**Screening films that contain tungsten for a target density of states near the Fermi level**

PBEsol calculations in Quantum ESPRESSO 7.5, done one candidate at a time, are used to find which of 15 films that contain tungsten has a density of states near the Fermi level within 0.03 states/eV per atom of 0.54 states/eV per atom. For each candidate, the mean nearest-neighbour distance is available from earlier calculations:

```
candidate      crystal structure                     film  mean nearest-neighbour distance (Å)
TiWAsP(010)                 Imm2                    8.3 Å                                2.437
W5Mo2(110)                  C2/m                    4.3 Å                                2.484
Nb2W3(110)                  C2/m                    8.5 Å                                2.636
TaW2C3(11-20)              P-6m2                    4.4 Å                                2.080
WP2(110)                    C2/m                    8.7 Å                                2.365
ZrWN2(11-20)               P-6m2                    7.3 Å                                2.078
W3Mo2(110)                  C2/m                    8.4 Å                                2.588
WMo2N3(11-20)              P-6m2                    4.3 Å                                2.067
IrW(100)                       –  11 Å, Ir at the surface                                2.655
AlRu2W(110)              Heusler                    8.6 Å                                2.539
WMo4(010)                   Fmmm                    8.9 Å                                2.649
ReW2(001)                   Fmmm                    6.6 Å                                2.639
NiW(101)                  P4/mmm                   10.8 Å                                2.579
W2MoSi6(001)                Fmmm                   20.4 Å                                2.555
W2Mo5(0001)                    –  13 Å, Mo at the surface                                2.604
```

We can use a trend from earlier results for films that contain tungsten: those with a larger mean nearest-neighbour distance mostly show a higher density of states near the Fermi level.

The first candidate is NiW(101), and its density of states near the Fermi level comes out as 0.80 states/eV per atom. The value is too high. WP2(110), whose mean nearest-neighbour distance is smaller at 2.365 Å, comes next and gives 0.48 states/eV per atom. From a straight line through the two most recent results, the target corresponds to a mean nearest-neighbour distance of about 2.405 Å. The closest remaining crystal is TiWAsP(010) (2.437 Å), with a result of 0.56 states/eV per atom. The result is within the tolerance, so this is the crystal we were looking for.